We want to find the strain along [11-20] under uniaxial stress at which LiTaO3 (R3c) has a transverse strain of −0.29 %, give or take 0.03 %. To get there, we run PET-MAD-S 1.6+D3(BJ) in UPET. Keep in mind that the choices are -1.5, -0.75, +0.75 and +1.5 %. We can't do a run at any other setting.

First try: −1.5 %, which gives 0.30 %. The value so far is too high, and we know that a crystal that is stretched in one direction usually shrinks across it. That points us to +0.75 %, which gives −0.15 %. If you draw a straight line through the last two points, it reaches the target near +1.45 %. So we go to +1.5 %, the closest available, and get −0.28 %. That's on target: +1.5 % gives −0.28 %, and it took three runs in total.